Finding the strain along [110] under uniaxial stress that sets the volume per atom of BeSnAs2 (I-42d)

We seek the strain along [110] under uniaxial stress that brings the volume per atom of BeSnAs2 (I-42d) to 21.950 Å³. The tolerance is 0.009 Å³. Calculations use PBEsol in the unnamed code. Calculations are available only at -0.5, 0, +0.5 and +1 %.

A first run at 0 % yields 21.891 Å³.

Because stretching a crystal usually gives it more volume, a result that is too low points to +0.5 %. That setting gives 21.953 Å³. This value is close enough to 21.950 Å³. The search is complete after two runs.